We search 13 sheets that contain indium for one with a band gap of 0.80 eV, within 0.06 eV, computing candidates one by one with LDA in CP2K 2026.2. The table below lists the mean nearest-neighbour distance for each candidate, as known from earlier calculations.

| candidate | form | mean nearest-neighbour distance (Å) |
|---|---|---|
| InBiSe3 | 2 layers | 2.75 |
| GaInSb2Te6 | single layer | 2.85 |
| GaInSe3 | single layer | 2.48 |
| GaIn5S6 | single layer | 2.44 |
| Sc2In2Te2SeS3 | single layer | 2.60 |
| ScInTeSe2 | single layer | 2.72 |
| In2TeSeS | single layer | 2.69 |
| InSbSe3 | 2 layers | 2.74 |
| GaIn3Se4 | single layer | 2.55 |
| GaInS2 | 3 layers | 2.41 |
| In2SeS | parallel, S over a hollow | 2.56 |
| In2Sb2Te3Se3 | single layer | 2.78 |
| GaInTe2 | parallel, Te over a hollow | 2.66 |

For sheets that contain indium, earlier results mostly pair a larger mean nearest-neighbour distance with a smaller band gap. Candidates are picked with this in mind.

For In2Sb2Te3Se3, the first candidate, the result is 0.23 eV. Since the result falls short, the next pick has a smaller mean nearest-neighbour distance: GaInTe2 at 2.66 Å, yielding 0.79 eV. With 0.79 eV, GaInTe2 reaches the target of 0.80 eV. This took two runs.